Question: at which pressure does the density of In8SiGeO16 (P-1) reach 6.516 g/cm³, within 0.020 g/cm³? Calculations with PBEsol in VASP answer it. Calculations can be done at 0, 2, 4 and 6 GPa and at no other settings.

Starting at 0 GPa gives 6.212 g/cm³. Pressure raises the density. With the current value too low, the next setting is 2 GPa, which yields 6.387 g/cm³. The linear estimate from the last two runs is about 3.5 GPa, so the next run is at 4 GPa, the nearest setting: 6.516 g/cm³. This is within tolerance of the target, so the search ends.